The target is a mean nearest-neighbour distance of 2.6648 Å, within 0.0300 Å, and the candidates are 10 crystals of space group P-4m2. Calculations with MACE-MPA-0 in MACE are run for one of them at a time. Each candidate's mean atomic mass is known in advance. Here they are.

```
candidate	mean atomic mass (u)
KYMgN2	36.1
Al2CuPtRu2	85.8
HfTaO4	70.6
HfSn3O8	55.2
Fe2CuAuSb2	102.6
NbVO4	34.6
Co3Cu3Sb2	76.4
La2CuRuSb4	116.2
MgPbS2	73.9
ZrTiS4	44.6
```

Among crystals of space group P-4m2, a higher mean atomic mass has mostly gone with a larger mean nearest-neighbour distance in earlier results. We use this to decide which candidate to try.

The first candidate is HfTaO4, and its mean nearest-neighbour distance comes out as 2.0460 Å. Too low. The next candidate, La2CuRuSb4, has a higher mean atomic mass of 116.2 u and gives 2.9503 Å. The straight line through the two most recent results meets the target at a mean atomic mass near 101.8 u. So Fe2CuAuSb2 is next, at 102.6 u, and it gives 2.6898 Å. With this crystal the target of 2.6648 Å is met, and the search ends after three runs.